**The effective electron mass as a criterion for choosing among crystals that contain antimony**

Among 10 crystals that contain antimony, one with an effective electron mass of 1.12 mₑ, within 0.03 mₑ, is wanted. Calculations with mBJ in VASP treat one candidate at a time. The calculations start from structures relaxed with another method, PBE.

Previous calculations supply the band gap for all candidates. They are listed below.

| candidate | structure | band gap (eV) |
|---|---|---|
| Ge2BiSbSe5 | Cm | 0.5 |
| Al4SbAs3 | Amm2 | 1.4 |
| Al2InSbAs2 | Imm2 | 1.0 |
| GaSb | zinc blende | 0.5 |
| Al3InSb2P2 | Cm | 1.4 |
| TaNbSb2O10 | P1 | 3.2 |
| Na2Sr6BiSbO12 | R-3 | 3.4 |
| AlGa6Sb2As5 | Cm | 0.8 |
| K2LiSb | Cmcm | 1.8 |
| TaSbO5 | Cmmm | 2.1 |

Earlier results for crystals that contain antimony show that those with a larger band gap mostly have a larger effective electron mass. This trend guides the choice of the next candidate.

We begin with Al4SbAs3, which gives 0.18 mₑ. The result falls short of the target. We therefore turn to Na2Sr6BiSbO12, whose band gap of 3.4 eV is larger. Its value is 1.12 mₑ. This lies within the tolerance. This crystal is the one that was sought.